Biaxial strain in the (100) plane as a means to set the mean nearest-neighbour distance of AlGaB2N4 (Cm)

For AlGaB2N4 (Cm), the mean nearest-neighbour distance is to reach 1.6453 Å, within 0.0010 Å. The biaxial strain in the (100) plane needed for this is found with MACE-MPA-0 calculations in MACE. Values can be obtained at -3, -2, -1 and 0 %, but not in between.

A first run is made at 0 %. The result is 1.6735 Å. The result so far is too high. Since stretching a crystal usually moves its atoms apart, the next setting is -1 %. It gives 1.6664 Å. This is closer, but still short of the target. The next run goes on to -2 %. It gives 1.6558 Å. A straight line through the last two points crosses the target at about -3.0 %. The run at -3 %, the nearest setting, gives 1.6456 Å. This is within the tolerance. The search ends here.